For ReMoO6 (P4/mmm), we look for the biaxial strain in the (001) plane that gives a volume per atom of 14.21 Å³ (within 0.03 Å³). Calculations with PET-OMat-S in UPET will tell us. The available settings are 0, +0.8, +1.6 and +2.4 %. No values in between can be computed here.

We start at 0 %. The result is 13.77 Å³.
Physics tells us that stretching a crystal usually gives it more volume. The value is too low, so we step to +0.8 %. The result is 13.97 Å³.
Fit a straight line to the last two points. The target falls at roughly +1.76 %. So we run at +1.6 %, the nearest setting. We get 14.19 Å³.
The result lies within the tolerance. The search is over after three runs.